### Selection from crystals of three elements on the basis of effective hole mass

We require a crystal, from 12 crystals of three elements, whose effective hole mass is 0.458 mₑ (tolerance 0.040 mₑ). Each candidate is calculated in turn with SIESTA at the PBEsol level. The table below lists the band gap of every candidate, as obtained in earlier calculations.

```
candidate,band gap (eV)
Ga3InP4 (P-43m),1.200
MgSnN2 (I-42d),1.023
GaBiO3 (P6_3/mmc),1.351
CaZn2As2 (P-3m1),0.543
Cu4I3Br (P-43m),1.315
Zr3Ge3N8 (R-3m),1.075
Na4LiH5 (I4/mmm),3.530
NaAg3I4 (P-43m),1.932
Sc4Ga3N7 (Cm),1.112
Sc2ZnS4 (spinel),0.398
Ga6As5P (P3m1),0.551
KNO3 (R3m),2.825
```

Earlier results for crystals of three elements show that those with a larger band gap mostly have a larger effective hole mass. This guides the choice of candidates.

The first candidate is Ga6As5P, with an effective hole mass of 0.086 mₑ. The value falls short of the target. We therefore moved to MgSnN2, whose band gap is larger at 1.023 eV, and obtained 0.333 mₑ. From the last two results, a linear estimate puts the target at a band gap of roughly 1.262 eV. Among those left, Cu4I3Br is nearest with 1.315 eV. It yielded 0.464 mₑ. That identifies the crystal sought. The search is complete after three runs.